## Selecting among crystals of three elements by maximum zone-centre phonon frequency without LO shift

The goal is a maximum zone-centre phonon frequency without LO shift of 249.6 cm⁻¹, within 8.0 cm⁻¹, and the candidates are 9 crystals of three elements. Calculations with PET-OMat-S in UPET 0.3.1 are done for one candidate at a time.

The table below lists the mean atomic mass of each candidate, which is already known.

| candidate | structure | mean atomic mass (u) |
|---|---|---|
| ZnPb3S4 | R-3m | 101.90 |
| Ti5CN4 | C2/m | 30.74 |
| Y4ScAs5 | I4/m | 77.52 |
| Ni9PtRu2 | P4/mmm | 77.12 |
| MnFe4Co3 | Im-3m | 56.89 |
| Mn3Ir3Sn2 | P4mm | 122.36 |
| Al3In2As5 | R3m | 68.52 |
| Al4NiCu3 | R3 | 44.66 |
| Si4Ge7Sn | Cm | 61.62 |

Since earlier results for crystals of three elements mostly pair a higher mean atomic mass with a lower maximum zone-centre phonon frequency without LO shift, the mean atomic mass of each candidate serves as a guide to its maximum zone-centre phonon frequency without LO shift. A first calculation for MnFe4Co3 gives a maximum zone-centre phonon frequency without LO shift of 314.0 cm⁻¹. That is too high. A candidate with a higher mean atomic mass is needed, so Al3In2As5 (68.52 u) comes next and gives 360.5 cm⁻¹. Contrary to the rule of thumb, Al3In2As5 moved the result further from the target. This shows that the mean atomic mass is not all that matters. We continue. Since the value is too high, the next choice is ZnPb3S4, with a higher mean atomic mass of 101.90 u. The result is 245.2 cm⁻¹. This crystal meets the requirement, and the search ends here.